We look for the pressure that brings the volume per atom of W2Si3Ge (Imma) to 13.911 Å³ within 0.020 Å³, calculating with PBE in VASP. Calculations are available only at the following settings: 0, 1.5, 3 and 6 GPa.

Starting at 0 GPa, the result is 14.115 Å³. The present result is too high, and pressure lowers the volume per atom. This points to 3 GPa as the next setting. There the value comes out at 13.917 Å³. That is within the tolerance, and no further run is needed.